# Finding a crystal with a given mean nearest-neighbour distance among crystals that contain antimony

Among 10 crystals that contain antimony, which one has a mean nearest-neighbour distance close to 2.5311 Å? We accept anything within 0.0200 Å. Each run is a PBE+D3 calculation in SIESTA 5.4.2. For each candidate, the mean atomic mass is already known. Here it is:

| candidate | mean atomic mass (u) |
|---|---|
| AlGa4Sb5 (I-4) | 91 |
| Sb2IBrO2 (P4mm) | 80 |
| AlGaSbAs (P3m1) | 73 |
| Ga4Sb2AsP (Pm) | 79 |
| Al4SbAsP2 (P-42m) | 46 |
| SbI3 (R-3) | 126 |
| BiSbTe3 (P2/m) | 143 |
| Sb2SeSI2 (Pmc2_1) | 101 |
| Al2GaSb2As5 (Cm) | 74 |
| GeSnSb4Te8 (Cm) | 121 |

We can lean on earlier results for crystals that contain antimony. In those, the mean nearest-neighbour distance is mostly larger where the mean atomic mass is higher. So we pick candidates with that in mind. Take SbI3 first. It gives 3.0387 Å. The value is above the target. Next comes a crystal with a lower mean atomic mass: AlGaSbAs, at 73 u. Its result is 2.5449 Å. This meets 2.5311 Å within the tolerance. So the search has found its crystal.